**Reaching a target volume per atom in ZrHf3O8 (I-42m) by varying the strain along [001] under uniaxial stress**

To find the strain along [001] under uniaxial stress at which ZrHf3O8 (I-42m) has a volume per atom of 10.891 Å³, within 0.010 Å³, a series of PET-MAD-S 1.6 calculations was run in UPET 0.3.1. Runs can be performed at -3, -2, -1 and 0 %, and at no settings in between.

We start at 0 %, where the calculation yields 11.158 Å³.

At this point the result is too high. It is known that stretching a crystal usually gives it more volume. This points the search toward −2 %, where the value is 10.984 Å³.

A linear estimate from the last two results places the target near −3.1 %, so the next run is at −3 %, the closest available setting. It yields 10.897 Å³.

Since this falls within the tolerance, the search is finished.